## Search for the biaxial strain in the (110) plane at which KBiF6 (P4_2/mcm) reaches a target in-plane stress

Which biaxial strain in the (110) plane gives KBiF6 (P4_2/mcm) an in-plane stress of -0.44 GPa, within 0.08 GPa? This is determined with PBEsol in VASP. Runs are possible only at the following settings: -3, -1.5, +1.5 and +3 %.

A first run at -3 % yields -1.16 GPa.

The current value is too low. It is known that more stretching needs more tensile stress. The next setting is therefore -1.5 %, giving -0.46 GPa. This meets the target within the tolerance. The search ends after two runs.